Matching a wanted minimum direct gap across crystals of four elements

Calculations with PBEsol in VASP 6.6.1, one candidate at a time, look for a minimum direct gap of 0.659 eV within 0.080 eV among 10 crystals of four elements. Candidates and their known mean atomic mass:

| candidate | structure | mean atomic mass (u) |
|---|---|---|
| AlGaCu2O4 | C2/m | 36.0 |
| Al2Ga3InAs6 | Cm | 69.0 |
| BaZrSn2O7 | Imma | 52.5 |
| NaLiTa2O6 | Cmmm | 48.8 |
| AlGa7As5P3 | Cm | 61.4 |
| Si2GeSnO8 | Imm2 | 31.3 |
| Al4GaInAs6 | P3m1 | 61.8 |
| LuGe3H3O6 | R3m | 37.8 |
| Mg4Hg2SeS5 | P3m1 | 61.5 |
| ZrWH2O6 | R-3 | 37.3 |

Previous results for crystals of four elements mostly pair a higher mean atomic mass with a smaller minimum direct gap, and candidates are chosen accordingly. Al2Ga3InAs6 first. Its minimum direct gap comes out as 0.497 eV. Since the target is undershot, the next candidate is Al4GaInAs6, whose mean atomic mass is lower at 61.8 u, and it returns 0.616 eV. Match found after two runs: this crystal meets 0.659 eV within tolerance.